We seek the pressure for which the density of AlAgSe2 (I-42d) equals 5.035 g/cm³ within 0.008 g/cm³. The calculations are done with r2SCAN using the unnamed plane-wave code. Runs were possible only at the settings 0, 0.5, 1, 1.5 and 2 GPa.

The starting point is 0 GPa. It gives 4.938 g/cm³. The value obtained so far is too low. Since pressure raises the density, the search moves to 0.5 GPa. This run gives 4.979 g/cm³. A linear estimate from the last two points puts the target near 1.18 GPa. We run at 1 GPa, the closest setting available. The result is 5.019 g/cm³. The direction was right, but the step was too small. A run at 1.5 GPa goes further and yields 5.058 g/cm³. The target of 5.035 g/cm³ is not reached within the tolerance by any available setting. It lies between the results of the neighbouring settings 1 GPa and 1.5 GPa. The nearer result is 5.019 g/cm³, obtained with 1 GPa. A linear estimate places the target at about 1.21 GPa.

For reference, every run from this screening is given below. The rows follow the order of execution.

\begin{tabular}{lr}
\hline
pressure (GPa) & density (g/cm³) \\
\hline
0 & 4.938 \\
0.5 & 4.979 \\
1 & 5.019 \\
1.5 & 5.058 \\
\hline
\end{tabular}